Search over biaxial strain in the (0001) plane for a target minimum direct gap of W4Se7S (P3m1)

The task is to find the biaxial strain in the (0001) plane at which the minimum direct gap of W4Se7S (P3m1) reaches 1.25 eV, within 0.03 eV. This is determined by calculations with PBE+D3(BJ) in VASP. Only the settings -2, -1, 0, +1 and +2 % can be run.

The first run, at +1 %, gives 1.00 eV.

The value is too low, and the direction of change is not yet known, so a second run is made at 0 %, giving 1.12 eV.

The linear estimate is -1.1 %. The next run is therefore at -1 %, and it gives 1.27 eV.

This is within the tolerance, and the search ends.